# Which of the sheets that contain sulfur has the wanted effective hole mass?

Our aim was to find a candidate among 10 sheets that contain sulfur with an effective hole mass within 0.100 mₑ of 3.997 mₑ. The calculations were done one crystal at a time in VASP with r2SCAN+rVV10. The structures we used were relaxed beforehand with a different method, r2SCAN+D3(BJ). The table below lists the minimum direct gap of each candidate, taken from earlier calculations.

| candidate | form | minimum direct gap (eV) |
|---|---|---|
| WMo3S8 | 2 layers | 1.765 |
| Mo4Se7S | single layer | 1.588 |
| LuBiS2O | 2 layers | 0.750 |
| Hf2Se3S | single layer | 1.072 |
| Mo2SeS3 | 2 layers | 1.707 |
| WSeS | single layer | 1.826 |
| W2SeS3 | 2 layers | 1.821 |
| In4Se3S | 2 layers | 1.579 |
| WS2 | 2 layers | 1.937 |
| Ga4SeS3 | single layer | 2.884 |

For sheets that contain sulfur, a larger minimum direct gap usually goes along with a larger effective hole mass, based on earlier results. This helped us choose the next candidate.

For WS2, our first candidate, we get an effective hole mass of 0.922 mₑ.

Since this is too low, the next candidate should have a larger minimum direct gap. We chose Ga4SeS3 (2.884 eV) and got 3.949 mₑ.

That is close enough, so this is the one.